This section looks for an electron affinity of 4.4 eV, within 0.1 eV, among 10 films with (001) faces. We compute the electron affinity of each candidate separately, with PBE in GPAW. A separate relaxation with r2SCAN gave the crystal structures used here. The band gap of each candidate is known from earlier calculations. The values are listed below.

| candidate | crystal structure | film | band gap (eV) |
|---|---|---|---|
| SnSe(001) | rock salt | 12.0 Å | 0.703 |
| CsI3(001) | Pnma | 15.1 Å | 1.934 |
| MgSe(001) | rock salt | 16.3 Å | 1.908 |
| MgF2(001) | Pa-3 | 4.9 Å | 5.883 |
| ZnS(001) | P4_2/mnm | 3.8 Å | 3.461 |
| MgS(001) | rock salt | 15.5 Å | 2.835 |
| NaH(001) | rock salt | 21.5 Å | 3.349 |
| SiGeO4(001) | C2 | 19.0 Å | 3.171 |
| InAs(001) | Pa-3 | 11.1 Å | 0.379 |
| Ag4WO4(001) | I4/mmm | 9.7 Å | 1.413 |

In earlier results for films with (001) faces, the band gap and the electron affinity mostly move in opposite directions. A larger band gap thus points to a smaller electron affinity. This guides the choice.

MgSe(001) is calculated first. It gives 3.4 eV.

The value falls short of the target. A smaller band gap is called for. InAs(001) has 0.379 eV and gives 4.4 eV.

This is the crystal that was sought.